**Finding a crystal with a given elastic constant C11 among crystals of space group R-3m**

Our task is to find a crystal. It should have an elastic constant C11 of 276 GPa, within 10 GPa. The candidates are 11 crystals of space group R-3m, and we calculate them one by one with SevenNet-0 in SevenNet.

Before we start, let us look at what is known. Earlier calculations provide the volume per atom of each candidate. The table lists them.

\begin{tabular}{lr}
\hline
candidate & volume per atom (Å³) \\
\hline
Hf6TaC7 & 12.36 \\
Al2Fe5 & 11.97 \\
CaSnS2 & 24.80 \\
LiTlF4 & 12.76 \\
CoPdRu2Si8 & 14.70 \\
HfZn3Ga3 & 18.34 \\
HfNbB2 & 13.38 \\
Cu3Ir & 12.96 \\
Mn3Fe2Co3 & 11.07 \\
Ni5Cu3 & 11.06 \\
Mg2SeS & 19.41 \\
\hline
\end{tabular}

Earlier work on crystals of space group R-3m gives us a hint. If the volume per atom is larger, the elastic constant C11 is mostly lower. We follow this hint when choosing.

1. The search starts at Mn3Fe2Co3. There the elastic constant C11 is 184 GPa.
2. The target is higher than this. We move to a crystal with a smaller volume per atom. That is Ni5Cu3, at 11.06 Å³. The result is 283 GPa.

The target is reached with Ni5Cu3. Its calculated value is 283 GPa. We used two runs in total.